At what biaxial strain in its plane does the maximum zone-centre phonon frequency without LO shift of GeSeS (single layer) reach 360 cm⁻¹, to within 1 cm⁻¹? This is answered with a series of PET-OMat-S calculations in UPET 0.3.1. Calculations can be carried out only at -1.5, 0, +1.5 and +3 %, so any answer is restricted to these settings.

We start at 0 %, which gives 352 cm⁻¹. This is too low, and one run does not show which way to go, so a second run is made at +1.5 %. It gives 345 cm⁻¹. The last two runs, joined by a straight line, point to about -1.7 %. Running at the nearest available setting, -1.5 %, gives 360 cm⁻¹. That is within the tolerance of the target value, and no further runs are needed.